The question addressed here is which of 10 crystals of three elements has a volume per atom of 11.57 Å³, within 0.70 Å³. The volume per atom is calculated with PBEsol in Quantum ESPRESSO 7.5, one candidate at a time. The following table gives the mean atomic mass of every candidate, which is known in advance.

| candidate | mean atomic mass (u) |
|---|---|
| Pb3SeS2 (Immm) | 127 |
| WMoSi4 (C2/m) | 65 |
| BaZn2Ni (R3m) | 82 |
| In3BSb4 (P-43m) | 105 |
| GeSn2Pb (P3m1) | 129 |
| CdHg2S3 (C2) | 102 |
| BaMg2N2 (P-3m1) | 43 |
| CaTi2Pb2 (P4/nmm) | 110 |
| Pt7Si2Ge2 (P3m1) | 142 |
| Ti3Nb2N5 (Immm) | 40 |

In earlier results for crystals of three elements, the mean atomic mass and the volume per atom mostly rise together: a higher mean atomic mass goes with a larger volume per atom. This is used to select candidates. The first candidate is GeSn2Pb, whose volume per atom comes out as 32.94 Å³. This is too high, so a crystal with a lower mean atomic mass is taken next: Ti3Nb2N5, whose mean atomic mass is 40 u. It gives 9.79 Å³. A straight line through the last two results puts the target at a mean atomic mass of about 47 u. Of those left, BaMg2N2 comes nearest (43 u), and it gives 15.64 Å³. The search ends here without a match. Taken together with the guiding rule, the results so far place the mean atomic mass of the wanted crystal between 40 u and 43 u, yet none of the untried candidates falls in this interval. The closest result, obtained after three runs, was that of Ti3Nb2N5, at 9.79 Å³.